We look for a crystal with a density of 5.29 g/cm³, within 0.20 g/cm³, among 14 crystals of space group P4/mmm. Each candidate is calculated separately with PBE, using VASP. The mean atomic mass of each candidate is known beforehand and appears in the table below.

| candidate | mean atomic mass (u) |
|---|---|
| AlIn2 | 86 |
| SiTe5 | 111 |
| Ge2Sb2S | 84 |
| ScGa3P2 | 53 |
| Al6CoRu5 | 61 |
| LaBe2 | 52 |
| WCl2F2 | 59 |
| ReB3 | 55 |
| HoZnO2 | 66 |
| NaYC | 41 |
| Ba3Ta | 148 |
| ZrIn2F6 | 48 |
| RbHfCl5 | 63 |
| Al3C4 | 18 |

In earlier results for crystals of space group P4/mmm, candidates with a higher mean atomic mass have mostly had a higher density. This is used here to narrow the choice.

1. The first calculation, for RbHfCl5, yields a density of 4.23 g/cm³.
2. The value is below the target. The next candidate therefore has a higher mean atomic mass: Ge2Sb2S, at 84 u, gives 4.38 g/cm³.
3. Since the last result is too low, AlIn2 is chosen next for its higher mean atomic mass of 86 u. The calculation gives 4.65 g/cm³.
4. As the result falls short of the target, we turn to a crystal with a higher mean atomic mass, namely SiTe5 (111 u), which yields 5.41 g/cm³.

This crystal meets the requirement, and the search is complete after four runs.